The density of states near the Fermi level of crystals that contain zirconium: a search for a wanted value

Among 12 crystals that contain zirconium, we look for one whose density of states near the Fermi level is 0.985 states/eV per atom, to within 0.030 states/eV per atom. Each candidate is calculated separately with WC, using GPAW. The following table gives the mean nearest-neighbour distance for each candidate, as obtained in earlier calculations.

| candidate | structure | mean nearest-neighbour distance (Å) |
|---|---|---|
| ZrN | rock salt | 2.27 |
| ZrMoC2 | P4/mmm | 2.23 |
| ZrMoSi3Ge | Amm2 | 2.70 |
| Zr2NiAg | P4/mmm | 2.80 |
| ZrCdCu2 | Heusler | 2.73 |
| Zr2TiTaN2 | Amm2 | 2.14 |
| ZrRh | CsCl type | 2.82 |
| Zr3Sn | Pm-3n | 2.87 |
| ZrMo2 | cubic Laves | 2.82 |
| Zr2TiZn | P4/mmm | 2.93 |
| ZrAs | P6_3/mmc | 2.68 |
| Zr2TiIn | P4/mmm | 3.01 |

Among crystals that contain zirconium, a larger mean nearest-neighbour distance has mostly gone together with a higher density of states near the Fermi level in earlier results. This helps us decide which candidate to try next.

Our starting candidate is ZrMoC2. Its density of states near the Fermi level turns out to be 0.422 states/eV per atom. The result is below the target. We therefore choose a candidate with a larger mean nearest-neighbour distance, namely ZrAs at 2.68 Å, and obtain 0.305 states/eV per atom. For ZrAs, the value went the wrong way, contrary to the rule of thumb. The mean nearest-neighbour distance evidently does not decide everything, and the search goes on. We are below the target, and a crystal with a larger mean nearest-neighbour distance comes next: Zr2TiIn, at 3.01 Å. Its result is 0.972 states/eV per atom. With this, the target of 0.985 states/eV per atom is met, and the search among the crystals ends.